At which share of Ru replaced by Pt does the mean nearest-neighbour distance of Ru (hcp) come to 2.627 Å, within 0.005 Å? This is answered with calculations using PBEsol in GPAW 26.7.0. The choice is limited to 0, 25, 50, 75 and 100 %, because runs were possible only at these settings.

The first run, at 25 %, gives 2.641 Å. This is too high, and one run does not show which way to go, so a second run is made at 50 %. It gives 2.667 Å. The last two runs give a linear estimate of about 12 %. The nearest setting to this is 0 %, where the result is 2.629 Å. This is within the tolerance, so the search ended after three runs.